### How the mean nearest-neighbour distance of Al2Ru (Fddd) responds to pressure

The target is a mean nearest-neighbour distance of 2.5364 Å for Al2Ru (Fddd), with a tolerance of 0.0010 Å. The setting varied is the pressure. Each run uses PBEsol in VASP. Calculations could be carried out at 0, 2, 4 and 8 GPa and at no other settings.

At 0 GPa, the calculation yields 2.5664 Å.

The result so far is too high. It is known that pressure usually brings the atoms closer together. The next run therefore uses 4 GPa. It gives 2.5509 Å.

A straight line through the last two runs reaches the target at about 7.7 GPa. The nearest available setting is 8 GPa. It gives 2.5364 Å.

The tolerance is met, and the search stops after three runs.